# Density among crystals that contain zirconium

The task is to find a crystal with a density of 9.83 g/cm³, within 0.20 g/cm³, among 13 crystals that contain zirconium. The density of each candidate is computed separately with PBE in VASP. The candidates and their known mean atomic masses:

```
candidate           mean atomic mass (u)
Ca4Zr4S7O5 (P1)                       41
ZrH2 (I4/mmm)                         31
BaCaZr2O6 (Amm2)                      46
Zr10Al3Sn3 (P-62m)                    84
Zr2HfVN4 (P4mm)                       58
ZrAs (NiAs type)                      83
CaZr2PbO6 (Pmm2)                      53
ZrHf3O8 (Amm2)                        63
ZrCrMo4N6 (P3m1)                      51
Zr4PdPt3Si4 (Pm)                      97
Zr3Ta3Ga4 (Amm2)                     110
ZrHf2VO8 (Pmm2)                       52
ZrTiSi2Ge2 (C2)                       57
```

Earlier results for crystals that contain zirconium show that those with a higher mean atomic mass mostly have a higher density. This guides the choice of the next candidate.

A first calculation, for CaZr2PbO6, yields a density of 5.91 g/cm³.

The result falls short of the target. We therefore choose Zr4PdPt3Si4, whose mean atomic mass is higher (97 u), and obtain 9.77 g/cm³.

This is the required crystal. The search took two runs.